Search over pressure for YAgSeO (R3m). Goal: lattice parameter a = 3.7668 Å within 0.0030 Å. Runs: PBEsol, VASP. Runs are available only at 0, 4, 8, 12 and 16 GPa.

At 0 GPa: 3.8021 Å. Because pressure usually shortens the lattice parameters, a value that is too high calls for a step toward 4 GPa. Run at 4 GPa: 3.7813 Å.

Estimate by straight line: 6.8 GPa. Next run at 8 GPa: 3.7647 Å. This is within the tolerance around the target of 3.7668 Å, so the search ends here after three runs.